Using HSEsol in VASP, we look for a crystal with an ionisation energy of 7.5 eV, within 0.2 eV, among 16 films with (001) faces. The candidates are calculated one by one. The structures used here come from an earlier relaxation with PBE.

From earlier calculations we already know the band gap of every candidate. Here they are:

```
candidate       crystal structure                     film  band gap (eV)
Ba2Sr3O5(001)                   –  13 Å, Ba at the surface          2.174
ZrTiO4(001)                  P2/c                    5.2 Å          4.662
SnO2(001)                  rutile                    4.9 Å          1.844
SiO2(001)                P4_12_12                    7.1 Å          5.234
ScN(001)                        –   9 Å, Sc at the surface          1.006
ScInN2(001)                     –   9 Å, In at the surface          1.208
ScAlN2(001)                     –   9 Å, Al at the surface          1.507
YScN2(001)                      –    9 Å, Y at the surface          0.995
SiGeO4(001)                P2_1/c                    9.4 Å          4.467
HfO2(001)                  rutile                    8.1 Å          4.621
BaMgAg2O4(001)                  –   9 Å, Mg at the surface          1.891
MgGeO3(001)                  C2/c                   10.3 Å          3.749
Sr3Ca2O5(001)                   –  13 Å, Ca at the surface          4.047
Sr3Mn2O5(001)                   –  13 Å, Mn at the surface          1.970
MgO(001)                    Pm-3n                    6.6 Å          1.615
Si(001)                   diamond         13.7 Å, H-capped          1.614
```

To choose the next candidate, we use a trend seen in earlier results for films with (001) faces: those with a larger band gap mostly have a higher ionisation energy. Our first run is for YScN2(001), which gives 2.8 eV. The result is below the target. We therefore pick a crystal with a larger band gap, ZrTiO4(001) (4.662 eV), and get 7.4 eV. This lies within the tolerance of the target, so we have found our crystal.